Which of 11 crystals that contain magnesium has a maximum zone-centre phonon frequency without LO shift of 986 cm⁻¹ within 30 cm⁻¹? Candidates are calculated one after the other with HSE06 in VASP. Values of volume per atom for each candidate, from earlier calculations, are listed below.

```
candidate,structure,volume per atom (Å³)
MgGeAs2,I-42d,24.6
RbMg4As2P,P4/mmm,25.4
Mg3HgTe4,P-43m,34.1
SrMg2AsP,P3m1,24.0
Mg4TeSe3,Pm-3m,21.8
MgZrAlIr,F-43m,16.4
Mg3BN3,P4/mmm,10.6
MgZrTlIr,F-43m,18.1
NaMg4As2P,P4/mmm,23.5
KMg4As2P,P4/mmm,24.8
CaMg2AsP,P3m1,22.4
```

Earlier results show that maximum zone-centre phonon frequencies without LO shift of crystals that contain magnesium mostly fall as their volumes per atom rise. The choice of candidates follows this. For RbMg4As2P, the first candidate, the calculated maximum zone-centre phonon frequency without LO shift is 328 cm⁻¹. Since the value is below the target, MgZrAlIr is chosen next for its smaller volume per atom of 16.4 Å³. It yields 341 cm⁻¹. Too low. Moving to a smaller volume per atom, the next run is Mg3BN3 (volume per atom 10.6 Å³), with a result of 1797 cm⁻¹. The search ends without a match. Based on the results so far and the selection rule, the wanted crystal should have a volume per atom between 10.6 Å³ and 16.4 Å³, but none of the remaining candidates falls in that range. The closest result was that of MgZrAlIr, at 341 cm⁻¹.